Setting the volume per atom of Sr2TiSnO6 (Fm-3m) by strain along [110] under uniaxial stress

Which strain along [110] under uniaxial stress gives Sr2TiSnO6 (Fm-3m) a volume per atom of 13.018 Å³? A deviation of up to 0.007 Å³ is accepted. The volume per atom is calculated with PBE in Quantum ESPRESSO. The choice of setting is limited to -2.4, -1.6, -0.8 and 0 %.

At −1.6 %, the result is 12.917 Å³. Current value: too low. Because stretching a crystal usually gives it more volume, we move to −0.8 %. Result: 12.966 Å³.

A linear estimate from the last two points gives about +0.05 %. We run the closest available setting, 0 %, and get 13.016 Å³. Close enough to the target of 13.018 Å³. The search ends after three runs.